Searching crystals with the cubic perovskite structure that contain oxygen for a target density of states near the Fermi level

Task: find which of 12 crystals with the cubic perovskite structure that contain oxygen has a density of states near the Fermi level of 0.253 states/eV per atom within 0.010 states/eV per atom, calculating the density of states near the Fermi level with PBE in Quantum ESPRESSO 7.5 for one candidate at a time.

From earlier calculations, the candidates have the following volumes per atom.

```
candidate  volume per atom (Å³)
InFeO3                    10.91
LaAgO3                    13.78
RuPbO3                    12.65
TaPbO3                    13.62
ScInO3                    13.33
MgVO3                     10.53
YVO3                      11.18
SrNbO3                    13.41
SrTaO3                    13.41
PbSbO3                    15.14
CaMoO3                    12.36
MgTaO3                    12.79
```

The choice is guided by earlier results for crystals with the cubic perovskite structure that contain oxygen: a larger volume per atom mostly means a lower density of states near the Fermi level.

The first candidate is LaAgO3, with a density of states near the Fermi level of 0.182 states/eV per atom. Too low, hence SrNbO3, with volume per atom 13.41 Å³, which is smaller. It gives 0.249 states/eV per atom. This is the crystal sought. The search took two runs.